Which of 14 crystals of space group R3m has an elastic constant C44 of 24.89 GPa, within 2.00 GPa, is determined by calculating the elastic constant C44 of one candidate at a time with SevenNet-0 in SevenNet 0.13.0. The candidates and their mean nearest-neighbour distance, known from earlier calculations, are as follows.

```
candidate   mean nearest-neighbour distance (Å)
Zr2SnPbO6                                 2.108
Sr2ClF3                                   2.535
ScZn3InO6                                 2.019
NaGdSeS                                   2.871
MgZnCd3Te5                                2.795
Ga2AsP                                    2.404
Li2Zn2PN                                  2.210
Zn4CdO5                                   2.014
Al2In3As4P                                2.545
LuYO2F2                                   2.290
CdPbTeSe                                  3.004
In5SbAs2P2                                2.638
Si6GeSnC6                                 1.945
CdPbSeS                                   2.869
```

Among crystals of space group R3m, a larger mean nearest-neighbour distance has in earlier results mostly gone with a lower elastic constant C44, and the choice is made accordingly.

1. Starting with CdPbSeS, the calculated elastic constant C44 is 21.40 GPa.
2. As the result lies below the target, MgZnCd3Te5 is chosen next for its smaller mean nearest-neighbour distance of 2.795 Å. It yields 9.78 GPa.
3. Contrary to expectation from the mean nearest-neighbour distance, the result for MgZnCd3Te5 is further from the target. The search proceeds with the remaining candidates. With the value too low, the next choice is Sr2ClF3, whose mean nearest-neighbour distance of 2.535 Å is smaller. The calculation gives 15.96 GPa.
4. Joining the two latest results by a straight line gives a mean nearest-neighbour distance of roughly 2.159 Å for the target. Among those left, Zr2SnPbO6, with 2.108 Å, lies nearest. Its result is 29.51 GPa.
5. From the last two results, a linear estimate locates the target at a mean nearest-neighbour distance of about 2.254 Å. LuYO2F2, at 2.290 Å, is the closest candidate left and gives 75.56 GPa.
6. The value for LuYO2F2 runs counter to the rule of thumb and moves away from the target. Factors other than the mean nearest-neighbour distance evidently contribute, and further candidates are examined. With the value too high, the next choice is Ga2AsP, whose mean nearest-neighbour distance of 2.404 Å is larger. The calculation gives 26.11 GPa.

With this result the target of 24.89 GPa is met within the tolerance, and the search among the crystals ends here.